We seek the biaxial strain in the (001) plane at which NaFeSn2O6 (C2/c) has a strain normal to the plane of -1.0 %, to within 0.2 %. The answer comes from r2SCAN calculations run in VASP 6.6.1. No settings other than -1.6, -0.8, +0.8 and +1.6 % can be run.

At +1.6 %, the first calculation gives -1.8 %. So far the value is too low. The relevant fact is that a crystal that is stretched in a plane usually gets thinner across it. Accordingly, -0.8 % is tried next. Its result is 0.9 %. A linear estimate based on the two most recent runs gives about +0.89 %. The nearest setting available is +0.8 %, and the result there is -0.9 %. This result is within the tolerance. No further run is needed.